For SnSiO4 (R-3m), the band gap depends on pressure. The aim is a value of 2.79 eV, within 0.04 eV. The calculations are done with PBEsol in CP2K. The settings at which a calculation may be performed are restricted to 0, 2, 4 and 8 GPa.

A first calculation at 0 GPa gives 2.46 eV. The first run used a setting at one end of the range. Its result was too low. Only settings on one side remain. The next run uses 2 GPa. It gives 2.68 eV. The value moved toward the target. It did not reach it. A run at 4 GPa, further in the same direction, gives 2.88 eV. The available settings cannot reach 2.79 eV. The target lies between the results of the neighbours 2 GPa and 4 GPa. Each result is outside the tolerance. The nearer one belongs to 4 GPa: 2.88 eV. On a straight line, the target would be reached at about 3.1 GPa.